We determine the biaxial strain in the (001) plane for which the minimum direct gap of Ag3PS4 (Pmn2_1) equals 1.43 eV within 0.01 eV, and we do so by running r2SCAN+rVV10 calculations in VASP. For the geometry, we rely on a prior relaxation with r2SCAN. We can only run the calculations at 0, +1.2, +2.4 and +3.6 %.

At +2.4 %, our first run yields 1.48 eV.

Because the result is too high and one run gives no direction, we add a run at +3.6 %, which yields 1.43 eV. Since the value is within the tolerance, the search ends.